Which of 8 crystals of space group Cmc2_1 that contain phosphorus has a formation energy of -0.4550 eV/atom, within 0.0100 eV/atom? Candidates are calculated one by one with PET-MAD-S 1.6 in UPET. The table lists the known mean atomic mass of each candidate.

\begin{tabular}{lr}
\hline
candidate & mean atomic mass (u) \\
\hline
Al3As2P & 44 \\
Ga3As2P & 65 \\
Mg2PN3 & 20 \\
Ga2BP3 & 41 \\
In3As2P & 88 \\
Ga3AsP2 & 58 \\
WP2 & 82 \\
Ga2InP3 & 58 \\
\hline
\end{tabular}

Among crystals of space group Cmc2_1 that contain phosphorus, earlier results link a higher mean atomic mass to a higher formation energy in most cases. The search uses this to pick the next candidate. Starting with Ga3AsP2, the formation energy comes out as -0.4786 eV/atom. The result is below target, so Ga3As2P, with a higher mean atomic mass of 65 u, is next. It gives -0.4548 eV/atom. The result is close enough to -0.4550 eV/atom, so this crystal is the one. Search finished.